The mean nearest-neighbour distance of ScCoSi (Pnma) was to be brought to 2.4254 Å, within 0.0005 Å, by choice of the strain along [100] under uniaxial stress. The runs used MACE-MPA-0 in MACE. Only the settings -2.25, -1.5, -0.75 and 0 % were available for the runs.

At 0 %, the first run gave 2.4355 Å. The result up to this point was too high, and stretching a crystal usually moves its atoms apart. The search therefore went on with -0.75 %, which gave 2.4322 Å.

A linear estimate from the last two runs put the target at about -2.30 %. The run was made at -2.25 %, the nearest available, and gave 2.4256 Å. That met the target of 2.4254 Å within the tolerance, so the search stopped.

The following table lists the runs in the order they were made.

<table>
<tr><th>strain (%)</th><th>mean nearest-neighbour distance (Å)</th></tr>
<tr><td>0</td><td>2.4355</td></tr>
<tr><td>-0.75</td><td>2.4322</td></tr>
<tr><td>-2.25</td><td>2.4256</td></tr>
</table>